Adjusting pressure to reach a given lattice parameter a in Bi3Se4 (R-3m)

For Bi3Se4 (R-3m), the pressure giving a lattice parameter a of 4.3248 Å, within 0.0010 Å, is located through rev-vdW-DF2 calculations in VASP 6.6.1. Runs are possible only at 0, 0.5, 1, 1.5 and 2 GPa.

At 0 GPa, the result is 4.3469 Å. Pressure usually shortens the lattice parameters. As the value is too high, 0.5 GPa is the next setting to try. It gives 4.3393 Å. A straight line through the last two runs reaches the target near 1.45 GPa. The nearest available setting, 1.5 GPa, gives 4.3247 Å. The result lies within the tolerance, and no further runs are needed.